## Finding the share of Al replaced by In at which Al2AsN (P3m1) reaches a set mean nearest-neighbour distance

At which share of Al replaced by In does the mean nearest-neighbour distance of Al2AsN (P3m1) reach 2.3275 Å, within 0.0100 Å? We answer this with PBE calculations in VASP. The settings available for the runs are 0, 25, 50, 75 and 100 %, and no others.

Run one is at 25 %. It gives 2.0910 Å. This falls short of the target. A second run at 0 % shows how the value responds, giving 2.0632 Å. Since the step went the wrong way, we run at 50 % on the opposite side and get 2.1181 Å. Right direction, but still short. Going on to 75 % gives 2.2899 Å. The value moved toward the target without reaching it, so we continue to 100 % and get 2.3221 Å. The value lies within the tolerance of the target, so no further runs are needed.